Finding the pressure that gives InCuI4 (C2/m) the wanted band gap

The task is to find out at which pressure the band gap of InCuI4 (C2/m) equals 0.478 eV, within 0.020 eV, using calculations with HSE06 in PySCF. A different method, r2SCAN+D3(BJ), was used earlier to relax the crystal structures. One practical point before we go on: calculations can be done only at 0, 2, 4 and 8 GPa.

We start at 0 GPa and get 0.619 eV.

Here is what we know so far: the first run used the end of the range, and its value is too high. The remaining settings all lie on one side of it. Trying 4 GPa next, we get 0.382 eV.

A straight line through the last two runs reaches the target at about 2.4 GPa. The nearest setting available is 2 GPa, and it gives 0.469 eV.

This falls within the tolerance, so the search is finished.